# Net spin moment per atom outside the frozen 4f shells among crystals that contain erbium

The question addressed here is which of 13 crystals that contain erbium has a net spin moment per atom outside the frozen 4f shells of 0.32 μB, within 0.03 μB. The net spin moment per atom outside the frozen 4f shells is calculated for one candidate at a time with PBE in VASP.

The table below lists the volume per atom of every candidate, taken from earlier calculations.

| candidate | volume per atom (Å³) |
|---|---|
| ErMnAs3 (Pbcm) | 18.60 |
| ErNiSi (Pnma) | 16.63 |
| Er2Ta3Mn5B5 (Pmmn) | 12.07 |
| Er3Y5Mn2Pt2 (I-4m2) | 25.60 |
| Er3Mn4Si4 (Immm) | 16.61 |
| ErCrFe11 (Imm2) | 12.67 |
| ErFe2Co6As5 (Pmmn) | 13.79 |
| ErCd3Co2 (Cmcm) | 18.94 |
| Er3Co6Si2 (Im-3m) | 14.82 |
| ErMnCu4Sn (Pnma) | 15.95 |
| Er5CoSn3 (P6_3/mcm) | 25.39 |
| Er3GaCoS7 (P6_3) | 19.85 |
| ErCr6Pb6 (Cmmm) | 21.40 |

For crystals that contain erbium, the net spin moment per atom outside the frozen 4f shells has been found in most cases to decrease as the volume per atom increases, which informs the selection of the next candidate.

The initial candidate, ErMnCu4Sn, gives a value of 0.52 μB. Since the value exceeds the target, the search turns to a crystal with a larger volume per atom, namely ErMnAs3 (18.60 Å³). The result is 0.46 μB. A straight line through the last two results places the target at a volume per atom of about 24.78 Å³. Among the remaining candidates, Er5CoSn3 comes nearest, with 25.39 Å³, and gives 0.03 μB. According to a straight line through the two most recent results, the target corresponds to a volume per atom of about 20.81 Å³. The candidate closest to this value is ErCr6Pb6, with 21.40 Å³, and it produces 0.00 μB. Against the expectation from the rule of thumb, ErCr6Pb6 gives a value further from the target. The volume per atom is therefore not the sole factor, and the search proceeds. Since the value falls short of the target, the search turns to a crystal with a smaller volume per atom, namely ErCd3Co2 (18.94 Å³). The result is 0.33 μB. The value lies within the tolerance of the target, and the crystal sought has been identified after five runs.